## The pressure needed for a set mean nearest-neighbour distance of Al2InP3 (P3m1)

For Al2InP3 (P3m1), find the pressure that gives a mean nearest-neighbour distance of 2.3376 Å, within 0.0030 Å. Method PBE+D3(BJ), program GPAW 26.7.0. Choice of setting is restricted to 0, 2, 4, 6 and 8 GPa.

Start at 2 GPa, giving 2.3672 Å.

The result so far is too high, and pressure usually brings the atoms closer together. 6 GPa is therefore next and gives 2.3363 Å. This lies within tolerance. No further runs are needed.